The question here: at what share of Zn replaced by Cd does the density of ZnS (zinc blende) reach 5.023 g/cm³, within 0.030 g/cm³? We answer it with LDA calculations in Quantum ESPRESSO 7.5. Keep in mind that the runs are limited to 0, 25, 50, 75 and 100 %.

A first run at 50 % comes out at 4.761 g/cm³. Too low so far. A second run at 25 %, to learn the direction, gives 4.581 g/cm³. Going by a straight line through the two latest runs, the target sits at about 86 %. We run at 75 % and obtain 4.896 g/cm³. Drawing a straight line through the last two results, we expect the target at about 95 %. At 100 %, the nearest setting we can use, the result is 5.003 g/cm³. That meets the target, so we stop after four runs.